The question is which biaxial strain in the (100) plane brings the band gap of Mg2SiSnAs4 (I-4) to 0.98 eV within 0.01 eV. It is answered by runs with PBEsol in FLEUR MaX-R8.1. All calculations start from structures relaxed with HSE06. Results can be obtained at -2, -1, 0, +1 and +2 % only.

The first run is at 0 % and gives 1.04 eV. This is above the target. To learn which way to go, a second run is made at +1 %. It gives 0.98 eV. This matches the target of 0.98 eV within the tolerance. The search stops here.